## Adjusting biaxial strain in the (001) plane to reach a target maximum zone-centre phonon frequency without LO shift in YAl2 (cubic Laves)

For YAl2 (cubic Laves), the biaxial strain in the (001) plane is varied until the maximum zone-centre phonon frequency without LO shift comes to 387.85 cm⁻¹ within 1.00 cm⁻¹, with each run calculated by PBE in VASP. At present, the calculations can be carried out at -1, -0.5, 0, +0.5 and +1 % only.

At -1 %, the first result is 393.64 cm⁻¹. Starting from an end setting gave a result that is too high. The search therefore proceeds in the one direction left open, to 0 %, where the result is 382.32 cm⁻¹.

Next, -0.5 % is chosen as the setting nearest to -0.49 %, where a straight line through the last two runs meets the target. It gives 387.93 cm⁻¹. That is close enough to 387.85 cm⁻¹, and the search stops after three runs.